This section looks for the biaxial strain in the (010) plane at which the band gap of GaInS3 (Cm) is 1.81 eV, within 0.02 eV. All runs use HSE06@PBE in GPAW 26.7.0. LDA was used beforehand to relax the crystal structures. Calculations can be carried out only at the following settings: -0.75, 0, +0.75 and +1.5 %.

The search starts at +0.75 %, which gives 1.84 eV.

Since the value is too high and a single run gives no direction, a second run follows at +1.5 %, giving 1.76 eV.

Since +0.75 % and +1.5 % are adjacent settings whose results enclose the target of 1.81 eV, no further setting can be tried, and neither result is within the tolerance. The closest value is 1.84 eV, from +0.75 %. By linear interpolation, the target would be reached at about +1.03 %.